**Screening of crystals of four elements for a prescribed maximum zone-centre phonon frequency without LO shift**

The search covers 12 crystals of four elements, with a target maximum zone-centre phonon frequency without LO shift of 311.11 cm⁻¹ and a tolerance of 10.00 cm⁻¹. Calculations are made with PET-MAD-S 1.6 in UPET, one candidate at a time.

From previous calculations, the bulk modulus is available for each candidate. These values are given below.

| candidate | bulk modulus (GPa) |
|---|---|
| Ti2MoCN2 (I4/mmm) | 273.42 |
| Lu6ZnGeC2 (P4/mmm) | 103.80 |
| AlInB2As4 (R3m) | 82.48 |
| YAl2InN4 (I-4) | 157.33 |
| Zn3CdTe2Se2 (P3m1) | 48.20 |
| Mg3Zn3SeS5 (P3m1) | 63.37 |
| GaIn6As5N2 (R3m) | 69.00 |
| Ti2NbVN4 (C2/m) | 269.23 |
| Al2GaInSb4 (Amm2) | 47.23 |
| Ga4SbAs4N (R3m) | 66.60 |
| MgZrInIr (F-43m) | 127.80 |
| Ru2Mo2As3C (P3m1) | 166.58 |

For crystals of four elements, earlier calculations indicate that the maximum zone-centre phonon frequency without LO shift is mostly higher where the bulk modulus is higher. Candidates are selected with this in mind.

For Ti2NbVN4, the first candidate, the maximum zone-centre phonon frequency without LO shift comes out as 604.02 cm⁻¹. This is too high, so a crystal with a lower bulk modulus is taken next: Lu6ZnGeC2, with 103.80 GPa. It gives 560.70 cm⁻¹. Since the value is too high, Al2GaInSb4 is calculated next for its lower bulk modulus of 47.23 GPa. The result is 314.10 cm⁻¹. With three runs made in total, this crystal is identified as the one sought.